The question addressed by these PBE calculations in CP2K is at which share of Ga replaced by In the lattice parameter c of AlGa2Sb2As (Cm) equals 10.71 Å, within a tolerance of 0.02 Å. Runs can be performed at 0, 25, 50, 75 and 100 %, and at no settings in between.

Starting from 0 %, the first result is 10.23 Å.

The opening run sat at one end of the available settings, and the value it produced was too low. The remaining candidates all lie on one side, so 50 % comes next. Its result is 10.48 Å.

From the last two runs, a linear estimate puts the target at about 96 %. The closest setting available is 100 %, and there the result is 10.71 Å.

The result lies within the tolerance, and the search is complete after three runs.